At which biaxial strain in the (001) plane does the Fermi velocity of LaSe (rock salt) come to 6.98 ×10⁵ m/s, within 0.01 ×10⁵ m/s? Calculations with PBEsol in VASP are used to answer this. Calculations are available only at the following settings: 0, +0.5, +1 and +1.5 %.

At +1 %, the first run yields 6.83 ×10⁵ m/s. Too low so far. To find out which way to move, a second run is made at +0.5 %, and it yields 6.90 ×10⁵ m/s.

A linear estimate based on the last two runs gives about -0.07 %. Taking the nearest available setting, 0 %, the result is 6.98 ×10⁵ m/s. The result agrees with the target of 6.98 ×10⁵ m/s within the tolerance, so the search stops here.

For reference, the runs described above are tabulated here in the order in which they were performed.

| strain (%) | mean Fermi velocity (×10⁵ m/s) |
|---|---|
| 1 | 6.83 |
| 0.5 | 6.90 |
| 0 | 6.98 |